The question here is which of 11 crystals that contain silicon has a minimum direct gap of 4.75 eV, within 0.20 eV, with the minimum direct gap calculated for one candidate at a time at the HSEsol level in VASP 6.6.1. The crystal structures used here had previously been relaxed with PBEsol. Listed below is the known mean atomic mass of each candidate crystal.

```
candidate   structure  mean atomic mass (u)
ZrSi5N8         F-43m                  24.6
HfSiGePbO8         P2                  51.2
SiC          wurtzite                  20.0
Si2Ge3Sn         Imm2                  65.5
TiSiC2            R3m                  25.0
HfSiC2         P6_3mc                  57.6
Ti3SiGe4        P-43m                  57.8
ZrSi2O6          C222                  27.0
HfSi5N8         F-43m                  30.8
SiGe             Pmma                  50.4
SiO2             Ima2                  20.0
```

Earlier results for crystals that contain silicon show that those with a higher mean atomic mass mostly have a smaller minimum direct gap, and this trend guided the choice of candidates.

Beginning with SiC, one obtains a minimum direct gap of 5.00 eV.

Because the last value is too high, TiSiC2 is chosen next for its higher mean atomic mass of 25.0 u, yielding 2.20 eV.

Since the target is undershot, the next candidate is ZrSi5N8, whose mean atomic mass is lower at 24.6 u, and it returns 4.66 eV.

The crystal thus satisfies the requirement, and the search concluded after three runs.